Which of 14 crystals with the Heusler structure has an elastic constant C11 of 89 GPa, within 10 GPa? The elastic constant C11 is calculated for one candidate at a time with MACE-MPA-0 in MACE 0.3.16. Earlier calculations provide the volume per atom for every candidate, as shown below.

| candidate | volume per atom (Å³) |
|---|---|
| MnRh2Sn | 15.642 |
| Co2NiSn | 12.885 |
| Al2CuIr | 13.426 |
| Al2CoRu | 12.614 |
| AlCo2Mo | 12.496 |
| FeNi2Pt | 12.684 |
| V2FeMo | 13.248 |
| Ca2NdIn | 31.218 |
| FeNi2Rh | 12.417 |
| Sc2AgAu | 20.058 |
| NbAl2Ni | 14.082 |
| NiAu2Sn | 17.317 |
| TbZn2Ga | 18.324 |
| FeNi2Ru | 12.360 |

In earlier results for crystals with the Heusler structure, those with a larger volume per atom mostly showed a lower elastic constant C11. Candidates are chosen with this in mind.

Starting with Al2CuIr, the result is 202 GPa. Too high, so the search turns to a larger volume per atom, choosing TbZn2Ga (18.324 Å³), which gives 71 GPa. The last two results, joined by a straight line, point to a volume per atom near 17.651 Å³. Among those left, NiAu2Sn at 17.317 Å³ is closest, and it gives 100 GPa. No untried candidate has a volume per atom between 17.317 Å³ and 18.324 Å³, the interval in which the sought crystal is expected to lie according to the results so far and the rule guiding the search. The search therefore closed with NiAu2Sn as the closest case, at 100 GPa.